## Finding the biaxial strain in the (010) plane at which ZrHfO4 (P2_1/m) reaches the wanted volume per atom

My goal was a volume per atom of 11.22 Å³ for ZrHfO4 (P2_1/m), within 0.03 Å³, by adjusting the biaxial strain in the (010) plane. I did the calculations in GPAW at the PBE level. I can't choose the setting freely. The runs can be done at -1.2, 0, +1.2 and +2.4 % and at no other values.

At +1.2 %, the first result was 11.55 Å³. The last result was too high, and since stretching a crystal usually gives it more volume, 0 % was the sensible next setting. That run gave 11.39 Å³.

From a linear estimate based on the last two results, the target should lie near -1.3 %. I ran the closest available setting, -1.2 %, and got 11.22 Å³. That falls within the tolerance, so I did not need further runs. It took three runs in all.